# Adjusting biaxial strain in the (100) plane to reach a target strain normal to the plane in AlIn3AsN3 (Pm)

Calculations at the r2SCAN level in VASP are used here to find at which biaxial strain in the (100) plane the strain normal to the plane of AlIn3AsN3 (Pm) equals 1.4 %, within 0.2 %. Runs are possible only at the following settings: -2.4, -1.2, +1.2 and +2.4 %.

A first run at -1.2 % comes out at 0.8 %.

So far the result is too low. It is known that a crystal that is stretched in a plane usually gets thinner across it. Following this, the search moves to -2.4 % and obtains 1.5 %.

With this result inside the tolerance, no further runs are needed.